At which share of Te replaced by S does the volume per atom of HgTe (zinc blende) reach 30.132 Å³, within 0.500 Å³? Calculations with PBEsol in VASP 6.6.1 answer this. Values are available at 0, 25, 50, 75 and 100 %. Other settings have no entries.

We start at 0 %. This gives 34.607 Å³. At the end setting of the first run, the value was too high. So the search can only move one way. 50 % comes next, with a result of 29.889 Å³. The result is within the tolerance, so no further run is needed. By interpolation between the runs, the value 30.132 Å³ lies at about 47.4 %.